The task is to find the biaxial strain in the (001) plane that brings the density of Sr2BiAsO6 (I4/m) to 6.74 g/cm³, within 0.03 g/cm³. Calculations with PET-OMat-S+D3(BJ) in UPET answer it. We restrict the search to -4.5, -3, -1.5 and 0 %, since the setup allows runs at these settings only.

We begin with a run at 0 %, which gives 6.68 g/cm³. The last run leaves the value too low. It is known that stretching a crystal usually lowers its density. Accordingly, the next run takes -1.5 %, giving 6.82 g/cm³. Between -1.5 % and 0 %, which sit next to each other among the available settings, the result crosses 6.74 g/cm³ without either run landing within the tolerance. The search reports 0 % as the closest, at 6.68 g/cm³. Linear interpolation gives about -0.6 %.